The question is which of 9 crystals of space group P3m1 has a minimum optical phonon frequency of 138.8 cm⁻¹, within 6.0 cm⁻¹. The minimum optical phonon frequency is calculated for one candidate at a time with PBE+rVV10L in VASP.

Earlier calculations already give the volume per atom for every candidate. These values are collected in the following table.

```
candidate  volume per atom (Å³)
ScAlN2                     12.5
GaAlN2                     11.1
Zn2NCl                     17.0
Si5Sn                      22.6
Zn2BrN                     18.2
AlBN2                       8.3
AlInSbAs                   29.5
Zn2TeSe                    26.1
Zn2IN                      20.2
```

For crystals of space group P3m1, those whose volume per atom is larger have mostly had a minimum optical phonon frequency that is lower, according to earlier results. That guides which candidate comes next.

The calculation for Zn2TeSe, the first candidate, gives 40.8 cm⁻¹. That is too low, so the next candidate should have a smaller volume per atom: Zn2BrN, with 18.2 Å³. It gives 66.4 cm⁻¹. Too low, so I pick ScAlN2, whose volume per atom is smaller at 12.5 Å³. Its result is 202.1 cm⁻¹. A straight line through the last two results puts the target at a volume per atom of about 15.2 Å³. Of those left, Zn2NCl comes nearest (17.0 Å³). It gives 72.1 cm⁻¹. Summary after four runs: the search found no crystal. With 138.8 cm⁻¹ as the target, the search rule and the results in hand place the wanted volume per atom between 12.5 Å³ and 17.0 Å³, and no remaining candidate has a value there. The closest result was 202.1 cm⁻¹, for ScAlN2.